I look among 12 crystals of space group P6/mmm for one with a mean nearest-neighbour distance of 2.62 Å, to within 0.02 Å. Each candidate is calculated in turn with SevenNet-l3i5 in SevenNet 0.13.0.

For all candidates the mean atomic mass is known beforehand, as listed here:

```json
[
  {"candidate": "VB2", "mean atomic mass (u)": 24},
  {"candidate": "YCo3NiB", "mean atomic mass (u)": 56},
  {"candidate": "GdRh5", "mean atomic mass (u)": 112},
  {"candidate": "TiAl6Co6", "mean atomic mass (u)": 43},
  {"candidate": "GdCu5", "mean atomic mass (u)": 79},
  {"candidate": "FeSi", "mean atomic mass (u)": 42},
  {"candidate": "SrAu2", "mean atomic mass (u)": 161},
  {"candidate": "MgCo6Si6", "mean atomic mass (u)": 42},
  {"candidate": "TiCo6Si6", "mean atomic mass (u)": 44},
  {"candidate": "LuYRu6C4", "mean atomic mass (u)": 77},
  {"candidate": "NaCu2", "mean atomic mass (u)": 50},
  {"candidate": "InNi3Sn2", "mean atomic mass (u)": 88}
]
```

Among crystals of space group P6/mmm, a higher mean atomic mass has mostly gone with a larger mean nearest-neighbour distance in earlier results, so I let the mean atomic mass guide my choice. I start with VB2: 1.92 Å. Too low, so next a crystal with a higher mean atomic mass: GdRh5, at 112 u. It gives 2.70 Å. A straight line through the last two results puts the target at a mean atomic mass of about 103 u. Of the candidates left, InNi3Sn2 is nearest (88 u), and it gives 2.63 Å. It matches 2.62 Å within the tolerance, so this is the crystal I wanted.